### Finding the strain along [001] under uniaxial stress that gives Al4Sb2AsP (Cm) a chosen transverse strain

The question here is at which strain along [001] under uniaxial stress the transverse strain of Al4Sb2AsP (Cm) reaches -0.592 %, to within 0.070 %. We answer it with HSE06 calculations in VASP. Keep in mind that the search is limited to the settings -3, -1.5, +1.5 and +3 %, because runs can only be carried out at these.

A first run at -3 % returns 0.779 %. The result so far is too high. Since a crystal that is stretched in one direction usually shrinks across it, the next setting should lie on the side that corrects this, so we ran -1.5 %, which gave 0.382 %. From a linear estimate based on the last two runs, about +2.2 % should reach the target. The closest setting available is +1.5 %, giving -0.364 %. A straight line through the last two runs reaches the target at about +2.4 %. The nearest available setting is +3 %, which gives -0.730 %. No available setting gives a result within the tolerance. The neighbouring settings +1.5 % and +3 % bracket the target of -0.592 %, yet both miss it. Of the two, +3 % comes closest, at -0.730 %. Interpolating linearly between them, we would expect the target near +2.4 %.